TaGa3 (I4/mmm): pressure needed for a given mean nearest-neighbour distance

For TaGa3 (I4/mmm), the question is which pressure gives a mean nearest-neighbour distance of 2.6520 Å within 0.0030 Å. Each run is a PET-OMat-S calculation in UPET. Calculations are available only at 0, 3, 6 and 9 GPa.

Starting at 0 GPa, the run gives 2.7015 Å. The value so far is too high. Since pressure usually brings the atoms closer together, the next run uses 6 GPa, which gives 2.6667 Å.

Drawing a straight line through the last two runs puts the target near 8.5 GPa. The closest available setting is 9 GPa, which gives 2.6512 Å. The run at 9 GPa gives 2.6512 Å, which meets the target of 2.6520 Å.